The goal is a minimum direct gap of 2.35 eV for Zn3SeS2 (P3m1), give or take 0.01 eV. The question is what biaxial strain in the (0001) plane gets there. We use HSE06@PBE calculations in GPAW 26.7.0 to find out. These calculations start from structures that were already relaxed with r2SCAN. Runs were possible at a fixed set of settings only. These were 0, +1.5, +3 and +4.5 %.

The first run is at 0 %. It gives 2.50 eV.

The search began at an extreme setting. The result came out too high. Only settings on one side can bring it down, so +1.5 % is next. The new value is 2.47 eV.

That step went the right way but not far enough. So we go on to +3 %. It gives 2.42 eV.

Draw a straight line through the last two points. It reaches the target near +5.1 %. At +4.5 %, the nearest option, the result is 2.35 eV.

That is within the tolerance, and the search ends.